Ti3Cu5Mo2 (P3m1): finding the right pressure for a target density of states near the Fermi level

This search looks for the pressure that brings the density of states near the Fermi level of Ti3Cu5Mo2 (P3m1) to 0.95 states/eV per atom (tolerance 0.01 states/eV per atom). Calculations use PBEsol in SIESTA. The structures used here were relaxed with r2SCAN first. The available settings are limited to 0, 5, 10 and 15 GPa, and the answer must be sought among these.

The first run, at 0 GPa, gives 0.98 states/eV per atom. Since the first run already used an extreme setting and its value was too high, the search can only move one way. 5 GPa is next and gives 0.94 states/eV per atom. That is within the tolerance, so the search stops here after two runs.